### Locating a crystal with a given density among crystals of space group P4/mmm that contain tungsten

A density of 10.30 g/cm³ is wanted, within 0.40 g/cm³. The candidates are 13 crystals of space group P4/mmm that contain tungsten. Each is calculated in turn, with PBEsol in GPAW.

The mean atomic mass of each candidate is available beforehand. It is shown here.

```
candidate	mean atomic mass (u)
TaAl6W	65.8
TiWN2	64.9
CoRu2W	111.2
WSi2	80.0
Co7W	74.5
ReWO6	58.3
Sr2CeWS6	69.2
HfWN2	97.6
PtW2Ge5	115.7
WMoO6	47.0
Ta2CuW	152.3
Al5NiW2	70.2
V3W	84.2
```

The choice is guided by earlier results for crystals of space group P4/mmm that contain tungsten. In these, a higher mean atomic mass mostly went with a higher density. The search begins with WSi2. It gives 8.45 g/cm³. This is too low. So a crystal with a higher mean atomic mass is taken next: HfWN2, with 97.6 u. It gives 15.18 g/cm³. By a linear estimate, a mean atomic mass of about 84.8 u is needed. The closest remaining candidate is V3W (84.2 u). The result is 10.20 g/cm³. With V3W, the target is reached: 10.20 g/cm³. The search is complete after three runs.